The task is to find the pressure that brings the volume per atom of CsPbI3 (cubic perovskite) to 41.918 Å³ within 0.400 Å³. To this end, calculations were performed with PBEsol in VASP. Calculations can be carried out only at the following settings: 0, 1, 2 and 4 GPa.

The initial run was made at 0 GPa and produced 49.103 Å³. It is established that pressure lowers the volume per atom. Given that the value so far is too high, the next setting to examine is 2 GPa, and its result is 44.766 Å³. A straight line through the last two runs reaches the target at about 3.3 GPa. The nearest available setting is 4 GPa, which gave 41.931 Å³. The tolerance is met, and the search is accordingly closed.